The aim is to find the share of Cl replaced by Br for which LiCl (rock salt) has a volume per atom of 20.62 Å³, with a tolerance of 0.20 Å³. Each run is a calculation with r2SCAN in the unnamed code. Results can be looked up for the settings 0, 25, 50, 75 and 100 %, but not for any intermediate setting.

The first run, at 25 %, gives 17.73 Å³. This value is too low. With only one run we cannot tell in which direction to move, so we try 0 % next and get 16.70 Å³. A straight line through the last two runs reaches the target at about 95 %. The nearest setting available is 100 %, which gives 20.58 Å³. The result lies within the tolerance, and no further runs are needed.